One at a time, 16 crystals of three elements are calculated with PBE+D4 in CP2K 2026.2 until one shows a band gap of 2.29 eV, within 0.10 eV. Before these calculations, the structures were relaxed with another method, PBEsol. The following table gives the known mean atomic mass of each candidate.

| candidate | mean atomic mass (u) |
|---|---|
| GaInSb2 (R3m) | 107 |
| In2SbN (R3m) | 91 |
| AlGaO3 (Cm) | 29 |
| Zn3SeS2 (Imm2) | 57 |
| Ga2AsP (Cm) | 61 |
| AlGa4As5 (I-4) | 68 |
| BaMg2As2 (P-3m1) | 67 |
| In6PN5 (P3m1) | 66 |
| LiAgF2 (P6_3/mmc) | 38 |
| AlCu2Ag2 (I4mm) | 74 |
| Al3InP4 (Pm) | 40 |
| Ga3AlN4 (P3m1) | 37 |
| In5Sb2As3 (I-4m2) | 104 |
| NaLiCl2 (Amm2) | 25 |
| Ga2PN (R3m) | 46 |
| SrMg2As2 (P-3m1) | 57 |

Among crystals of three elements, a higher mean atomic mass has mostly gone with a smaller band gap in earlier results, and this guides the search. The search starts with BaMg2As2, which gives 1.07 eV. The value falls short, so the choice falls on a lower mean atomic mass: Ga2PN (46 u) yields 0.00 eV. For Ga2PN, the result moved away from the target, against the rule of thumb, so the mean atomic mass is evidently not all that counts. The search goes on. Next, because the value is too low, comes AlGaO3, whose mean atomic mass of 29 u is lower. Its result is 3.15 eV. A straight line through the last two results puts the target at a mean atomic mass of about 34 u. Of those left, Ga3AlN4 comes nearest (37 u), and it gives 2.32 eV. Since this is within the tolerance of the target value, this crystal is the one that was looked for, found after four runs.